The volume per atom of CaLi2ZrAs4 (P4mm) as a function of biaxial strain in the (110) plane

At which biaxial strain in the (110) plane does the volume per atom of CaLi2ZrAs4 (P4mm) come to 19.7 Å³, within 0.1 Å³? We answer this with MACE-MPA-0 calculations in MACE. Calculations are available only at -0.75, 0, +0.75 and +1.5 %.

We begin at 0 %, which gives 19.2 Å³. The value so far is too low. Since stretching a crystal usually gives it more volume, the next run used +1.5 %, which gave 19.7 Å³. This value falls within the tolerance, and no further runs are needed.